# Tuning BN (wurtzite) to a wanted elastic constant C13 by varying the pressure

The question is at which pressure the elastic constant C13 of BN (wurtzite) reaches 92.6 GPa, within 2.0 GPa. I answered it with PET-OMAD-S calculations in UPET. The choice is limited to 0, 4, 8 and 16 GPa, so any answer has to be one of those.

A first calculation at 0 GPa comes out at 50.5 GPa. Since the opening run sat at an extreme of the available settings and fell short, there is only one direction left to go. The next choice is therefore 8 GPa, which gives 75.0 GPa. A linear estimate from the last two runs says about 13.7 GPa. So the next run is at 16 GPa, the nearest available, giving 93.3 GPa. That is within the tolerance, so the search stops here.